Which of 11 crystals that contain titanium has a band gap of 2.065 eV, within 0.090 eV? The band gap is calculated for one candidate at a time with PBE in VASP 6.6.1.

Candidates and their mean nearest-neighbour distance, from prior calculations:

```
candidate     structure  mean nearest-neighbour distance (Å)
NaLi2TiCuSe4      P-42m                               2.5125
HfTiO4            F-43m                               1.8414
LiTiSnSbO6           R3                               2.0289
ZrTi2Pb3O9        P-3m1                               2.1088
LiTiO2           P4/mmm                               1.9890
HfTiGe2            Pmma                               2.7019
Ti3CoRuMo          P4mm                               2.6498
TiWSi4             F222                               2.5151
TiSi5C6              R3                               1.9034
SrTi2SnO6         I-42m                               2.1084
TiNbAl5Co        P4/mmm                               2.6812
```

Earlier results for crystals that contain titanium show that those with a larger mean nearest-neighbour distance mostly have a smaller band gap. This guides the choice. The search starts with HfTiO4, which gives 3.996 eV. The result exceeds the target. Next is a crystal with a larger mean nearest-neighbour distance, NaLi2TiCuSe4 (2.5125 Å), which gives 1.574 eV. The value is below the target, so ZrTi2Pb3O9 comes next. Its mean nearest-neighbour distance, 2.1088 Å, is smaller, and its result is 2.126 eV. This is the crystal that was looked for, after three runs.